The target is a mean nearest-neighbour distance of 2.2793 Å for WMoSiN (Pmm2), to within 0.0004 Å. Runs with PBE in VASP 6.6.1 at different values of the strain along [010] under uniaxial stress are used to locate it. We were able to run the calculations at 0, +1, +2 and +3 %, and at no other settings.

We begin at 0 %, which yields 2.2768 Å. Because stretching a crystal usually moves its atoms apart, a result that is too low tells us which side of the range to try next. We therefore choose +2 % and obtain 2.2822 Å. Based on a linear estimate through the last two runs, the target should lie at about +0.9 %. At +1 %, the nearest available setting, the result is 2.2794 Å. This is within the tolerance, and the search ends with three runs in total.

The table below lists all runs described above, in the order in which they were made.

\begin{tabular}{lr}
\hline
strain (\%) & mean nearest-neighbour distance (Å) \\
\hline
0 & 2.2768 \\
2 & 2.2822 \\
1 & 2.2794 \\
\hline
\end{tabular}